The aim is to find the biaxial strain in the (10-10) plane at which the band gap of AlGa2N3 (P3m1) reaches 1.77 eV, to within 0.02 eV. Calculations with PBE in VASP are used for this. The available settings are limited to -1.2, 0, +1.2 and +2.4 %.

A first run at 0 % yields 2.19 eV.

The value is too high. With only one run the direction is unknown, so a second run follows at +2.4 %, giving 1.78 eV. This is within the tolerance, so the search ends.